For SiC (zinc blende), we search for the share of Si replaced by Ge that gives a Debye temperature of 877.4 K within 20.0 K. The calculations use PBE in VASP 6.6.1. The available settings are 0, 25, 50, 75 and 100 %, and no others.

At 0 %, the first run yields 1147.9 K.

A first result above the target at the outermost setting leaves only one direction open. The search therefore turns to 25 % and finds 989.5 K.

The last two runs, joined by a straight line, point to about 43 %. At 50 %, the nearest available setting, the result is 876.5 K.

The value falls within the tolerance, and the search concludes here.